# Finding the strain along [1-100] under uniaxial stress that gives Cs2O (R-3m) a chosen maximum zone-centre phonon frequency without LO shift

Using PBE in VASP, we look for the strain along [1-100] under uniaxial stress at which Cs2O (R-3m) reaches a maximum zone-centre phonon frequency without LO shift of 268.06 cm⁻¹, allowing a deviation of 0.50 cm⁻¹. The calculations can only be run at the following settings: -3, -1.5, 0, +1.5 and +3 %.

At 0 %, the starting point, the result is 272.03 cm⁻¹. Too high, then. To learn which way to go, a second run is made at −3 %, and it gives 280.66 cm⁻¹. From a straight line through the two latest points, the target should lie near +1.4 %. The closest setting available, +1.5 %, yields 268.98 cm⁻¹. The change was in the right direction, yet too small. Going further, to +3 %, gives 266.38 cm⁻¹. The settings +1.5 % and +3 % are neighbours in the available range, and the target of 268.06 cm⁻¹ lies between their results, yet neither result falls within the tolerance. The closer of the two is +1.5 %, with 268.98 cm⁻¹. A straight line between the two results reaches the target at about +2.0 %.